Strain along [0001] under uniaxial stress required for a target volume per atom in Ti4WC5 (R-3m)

The question was at which strain along [0001] under uniaxial stress the volume per atom of Ti4WC5 (R-3m) reached 10.06 Å³, within 0.01 Å³. It was answered with PBEsol calculations in Quantum ESPRESSO 7.5. Runs were available for -1, 0, +1 and +2 %, and only for these.

The search began at 0 %, which gave 9.95 Å³. +1 % was run next and gave 10.01 Å³. It lay on the side indicated by physics, since stretching a crystal usually gives it more volume and the value so far had been too low. Taking a straight line through the previous two runs, the target lay at about +1.8 %. +2 % was the nearest setting available and gave 10.06 Å³. Since this met the target within the tolerance, the search was complete after three runs.